Among 9 crystals that contain magnesium, I looked for a band gap of 0.93 eV to within 0.09 eV, calculating one candidate at a time with PBEsol in the unnamed code. Before choosing, it helps to look at the formation energy of the candidates, which earlier calculations have already supplied. The table below gathers them.

<table>
<tr><th>candidate</th><th>formation energy (eV/atom)</th></tr>
<tr><td>MgZn2Cu (P4/mmm)</td><td>-0.066</td></tr>
<tr><td>MgZn3Cd2O6 (P31m)</td><td>-1.491</td></tr>
<tr><td>Mg2CdHg3S6 (Cm)</td><td>-0.675</td></tr>
<tr><td>Mg2Zn2HgSe5 (I-4m2)</td><td>-0.779</td></tr>
<tr><td>MgZnCd2Te4 (Amm2)</td><td>-0.485</td></tr>
<tr><td>MgHfSi (P6_3/mmc)</td><td>-0.202</td></tr>
<tr><td>Mg7ZnTe2Se6 (Amm2)</td><td>-1.029</td></tr>
<tr><td>NaMgGaO3 (C2/c)</td><td>-1.929</td></tr>
<tr><td>Ca2MgS3 (Cc)</td><td>-1.724</td></tr>
</table>

To pick the next candidate, I leaned on a pattern seen in earlier results for crystals that contain magnesium: where the formation energy is higher, the band gap is mostly smaller. The search opens with MgZn2Cu, whose band gap turns out to be 0.00 eV. The result is below the target, so I picked Mg2CdHg3S6, whose formation energy is lower at -0.675 eV/atom. It gives 0.54 eV. Fitting a straight line to the last two results suggests a formation energy of about -1.115 eV/atom. The nearest remaining candidate, Mg7ZnTe2Se6 with -1.029 eV/atom, gives 1.64 eV. Drawing a straight line through the last two results, I expect the target near a formation energy of -0.801 eV/atom. The closest candidate left is Mg2Zn2HgSe5, at -0.779 eV/atom, which gives 0.89 eV. That value is what I was looking for, so the search ends with this crystal.